Among 15 crystals of space group Pm that contain sulfur, we look for a formation energy of -0.239 eV/atom, within 0.020 eV/atom. Calculations with PBE in the unnamed plane-wave code handle one candidate at a time.

We already know the mean atomic mass of all candidates. Here it is:

| candidate | mean atomic mass (u) |
|---|---|
| ZrAsPS6 | 43.28 |
| CdHg5Se3S3 | 120.70 |
| ZnHg5S6 | 105.06 |
| Hg5PbS6 | 116.88 |
| AlGa2In3Te4S4 | 82.11 |
| ZnPt3SO5 | 76.27 |
| Ge3SnTe2SeS | 87.85 |
| Sb4Te4SeS | 110.85 |
| Zn3Be2Te3SeS | 70.80 |
| Zn6Be4Te6Se3S | 73.15 |
| Cd2SeS | 83.96 |
| CdNi3Ge4S8 | 52.22 |
| Zn6Be4Te6SeS3 | 68.45 |
| FeGe3Te2SeS | 80.00 |
| MgZnCd2S3O | 53.34 |

Earlier results for crystals of space group Pm that contain sulfur show a pattern. Those with a higher mean atomic mass mostly have a higher formation energy. That helps steer the search.

First up is Cd2SeS, with a result of -0.640 eV/atom. This is below the target. A candidate with a higher mean atomic mass should help, and CdHg5Se3S3 has one, at 120.70 u. Its result is -0.253 eV/atom. The result falls within the tolerance. This is the crystal the search set out to find.